We search 11 crystals of space group P6_3/mmc for a refractive index of 1.44, with a tolerance of 0.05. Candidates are calculated one by one using PBEsol in Quantum ESPRESSO. Previous calculations provide the band gap of each candidate. The table lists them.

```
candidate  band gap (eV)
LaSeF                1.6
CsCdBr3              2.8
LiAlO2               3.9
LiBC                 0.8
YAgO2                2.6
CsCaBr3              4.1
KO                   2.3
YAuO2                2.6
LiNbO2               1.7
CsCl                 4.6
YCuO2                2.7
```

Within crystals of space group P6_3/mmc, earlier results show that the refractive index is mostly lower when the band gap is larger. Candidates are chosen with this in mind. Starting with YAgO2, we get 2.26. The value is too high. CsCaBr3, with a larger band gap of 4.1 eV, comes next and gives 1.75. This is too high, so the next candidate has a larger band gap: CsCl, with 4.6 eV. It gives 1.47. With this result the target of 1.44 is met, and the search among the crystals is complete.